Starting from 10 lutetium-doped crystals, candidates were calculated one by one with PET-OMat-S in UPET to find one with a change in volume per atom of -0.821 %, within 0.200 %.

The distance to the site's neighbours of each candidate was known from earlier calculations and is listed below.

| candidate | crystal structure | defect | mean distance to neighbours (Å) |
|---|---|---|---|
| ScSbO4 | I-4 | Lu-doped, cell of 48 atoms | 2.0631 |
| GdCo5 | P6/mmm | Lu-doped, cell of 36 atoms | 3.0177 |
| WO3 | P4/nmm | Lu-doped, cell of 32 atoms | 2.0992 |
| YFe2 | cubic Laves | Lu-doped, cell of 24 atoms | 3.0108 |
| LaY3Se4 | Pm-3m | Lu-doped, cell of 32 atoms | 2.7969 |
| IrO2 | P4_2/mnm | Lu-doped, cell of 24 atoms | 2.1305 |
| YTaO4 | P2/c | Lu-doped, cell of 24 atoms | 2.3698 |
| Ce2YO3 | P-3m1 | Lu-doped, cell of 24 atoms | 2.2752 |
| SnS2 | I4_1/amd | Lu-doped, cell of 24 atoms | 2.7010 |
| YAuGe | P6_3mc | Lu-doped, cell of 24 atoms | 3.2274 |

The choice of the next candidate was guided by earlier results for lutetium-doped crystals: in these, a larger distance to the site's neighbours was mostly found together with a smaller change in volume per atom.

Lu-doped ScSbO4 was taken as the first candidate. Its change in volume per atom was 1.019 %.

To bring the value down, a larger distance to the site's neighbours was needed. Lu-doped YTaO4, with a distance to the site's neighbours of 2.3698 Å, came next and gave -0.822 %.

This crystal met the target of -0.821 % and was therefore the one sought.